For WO3 (P4/ncc), I searched for the strain along [110] under uniaxial stress that gives a band gap of 1.03 eV, within 0.03 eV. The runs used PBEsol in GPAW. At the moment the only settings I can compute are -3, -1.5, 0, +1.5 and +3 %.

Starting at 0 %, I got 0.93 eV. The result falls short of the target. One run can't tell me which way to move, so I tried +3 % as well. It came out at 0.50 eV. That step went the wrong way. So I tried -3 %, on the other side. It gives 1.16 eV. Drawing a straight line through the last two points puts the target near -1.8 %. The nearest setting I can use is -1.5 %. It gives 1.05 eV. This one is within the tolerance. The search is finished.

Below are all the runs I just described, in the order they were made.

| strain (%) | band gap (eV) |
|---|---|
| 0 | 0.93 |
| 3 | 0.50 |
| -3 | 1.16 |
| -1.5 | 1.05 |